Which of 10 films with (010) faces has an electron affinity of 3.60 eV, within 0.09 eV? The electron affinity is calculated with PBE in CP2K, one candidate at a time. The structures used here come from a prior relaxation with PBEsol.

From earlier calculations, the band gap is known for each candidate. The values are:

```
candidate        crystal structure             film  band gap (eV)
TaAlO4(010)                   C2/c            5.0 Å          3.141
ZrHfS4(010)                 P2_1/m            3.8 Å          1.773
KLaC2O6(010)                  C2/m           10.1 Å          3.873
Ta2O5(010)                    Pmmn           19.5 Å          0.976
Mg2SnS3(010)                  Immm            8.2 Å          1.133
Si3Sn(010)                    Fmm2  4.8 Å, H-capped          1.125
YNbO4(010)                    C2/c           10.9 Å          3.454
ScIn2Cu3O6(010)               C2/m            4.9 Å          0.681
CaH2(010)                     Pnma            3.5 Å          3.358
Ge2SiN4(010)                P2_1/m            6.0 Å          1.483
```

For films with (010) faces, earlier results link a larger band gap to a smaller electron affinity in most cases. Candidates are chosen with this in mind.

The search starts with KLaC2O6(010), which gives 2.25 eV.

Below target, so the next candidate is ZrHfS4(010), with a smaller band gap of 1.773 eV. It gives 4.61 eV.

This is too high, so the next candidate has a larger band gap: TaAlO4(010), with 3.141 eV. It gives 3.66 eV.

This matches 3.60 eV within the tolerance. The search ends here.